### Finding the pressure that gives ZrTi2NbSi4 (Pmm2) a target density

Target: a density of 5.274 g/cm³ for ZrTi2NbSi4 (Pmm2), within 0.020 g/cm³. I vary the pressure and calculate with PET-OMat-S, using UPET 0.3.1. Only 0, 2.5, 5 and 10 GPa can be computed, so I stay with those.

I begin with 0 GPa and get 5.069 g/cm³.

The value so far is too low. Since pressure raises the density, I moved to 5 GPa, which gave 5.267 g/cm³.

That meets the target of 5.274 g/cm³, and I end the search.